Calculations with PET-OMAD-S in UPET were used to determine the biaxial strain in the (0001) plane at which the mean nearest-neighbour distance of NaLi5P2 (P3m1) reaches 2.529 Å, within 0.002 Å. No settings other than -2, -1, 0, +1 and +2 % were considered in the calculations.

At 0 %, the first run yields 2.511 Å.

The next run used +1 %, which gave 2.521 Å. This setting was chosen on the side indicated by physics, since stretching a crystal usually moves its atoms apart and the preceding value was too low.

A linear estimate through the last two results gives about +1.8 %. The closest available setting, +2 %, is used next and yields 2.529 Å.

This value lies within the tolerance, so the search was concluded after three runs.